Which of 11 films that contain indium has an electron affinity of 4.139 eV, within 0.040 eV? The electron affinity is calculated with r2SCAN in the unnamed code, one candidate at a time. The crystal structures were relaxed beforehand with PBE.

For each candidate, the band gap is already available from previous calculations.

| candidate | crystal structure | film | band gap (eV) |
|---|---|---|---|
| InCuSe2(110) | I-42d | 6.2 Å | 1.00 |
| ScAlIn2N4(010) | Cm | 6.9 Å | 1.56 |
| GaInAsN(11-20) | R3m | 5.6 Å | 0.30 |
| Ga2InAs3(010) | Imm2 | 18.7 Å | 0.78 |
| In5AsP4(100) | Imm2 | 4.2 Å | 2.06 |
| GaIn3N4(010) | Cm | 3.5 Å | 1.42 |
| Al2Ga2InSb5(11-20) | R3m | 8.9 Å | 0.98 |
| Ga3InSb4(11-20) | R3m | 11.2 Å | 0.69 |
| In2AsP(11-20) | R3m | 10.7 Å | 1.11 |
| AlIn2As2N(100) | Imm2 | 7.7 Å | 0.35 |
| GaIn2As2N(100) | Imm2 | 3.9 Å | 1.79 |

Among films that contain indium, a larger band gap has mostly gone with a smaller electron affinity in earlier results. The choice of candidates follows this. The calculation for In5AsP4(100), the first candidate, yields 3.510 eV. Since the value is too low, the search moves to a smaller band gap. In2AsP(11-20), with 1.11 eV, gives 4.144 eV. The target was 4.139 eV. This crystal meets it within the tolerance, so the search stops here.